## Mean nearest-neighbour distance of BP (zinc blende) as a function of shear strain between [110] and [001]

Aim: to find the shear strain between [110] and [001] at which the mean nearest-neighbour distance of BP (zinc blende) reaches 1.928 Å, within 0.001 Å. Method: mBEEF calculations in VASP. Calculations can be carried out at the following settings only: 0, +1.5, +3 and +4.5 %.

An initial run at 0 % returns 1.956 Å. The first run used an end setting of the range and its result was too high, so only settings on one side remain. The next is +1.5 %, which gives 1.946 Å. The last two runs, joined by a straight line, place the target at about +4.2 %. At +4.5 %, the nearest setting available, the result is 1.928 Å. With this result inside the tolerance, the search is concluded.